Calculations with PBE in GPAW are performed on one candidate at a time to find which of 14 films that contain silicon has a work function of 4.57 eV, within 0.03 eV.

The mean nearest-neighbour distance of each candidate, known from earlier calculations, is listed in the following table.

```
candidate        crystal structure                     film  mean nearest-neighbour distance (Å)
TiMoSi2Ge2(110)               F222                    6.3 Å                               2.5145
Si3C(11-20)                    R3m                    5.1 Å                               1.9899
Ni2SiGe(100)                  P2_1                    9.3 Å                               2.3524
PdSi(110)                   P4/nmm                    9.6 Å                               2.4587
Si2Ge2SnC(100)                Imm2                    5.8 Å                               2.1123
TaSiGe(0001)                P3_212                    8.9 Å                               2.6031
HfWMoSi6(001)                    –  10 Å, Hf at the surface                               2.5650
GeSiC2(110)                 P4/mmm                    6.4 Å                               2.0572
CaGa3Si(100)                  I4mm                    6.8 Å                               2.6906
ScVSi2(100)                 Pmn2_1                    3.6 Å                               2.4831
ZrPtSi(010)                   Pnma                    7.8 Å                               2.5401
Ti2SiSn(100)                Pmn2_1                    3.8 Å                               2.6258
Ti2ZnSi(110)                  Pmmm                    6.8 Å                               2.7007
Co2SiGe(001)                  P2_1                    4.5 Å                               2.2944
```

The choice of candidates was guided by earlier results for films that contain silicon, according to which those with a larger mean nearest-neighbour distance mostly show a smaller work function.

The first crystal examined is CaGa3Si(100), and its work function is 3.95 eV. This result is too low, so a crystal with a smaller mean nearest-neighbour distance is taken next: Co2SiGe(001), with a mean nearest-neighbour distance of 2.2944 Å. It gives 4.59 eV. The target of 4.57 eV is reached within the tolerance, and the search was completed after two runs with this crystal.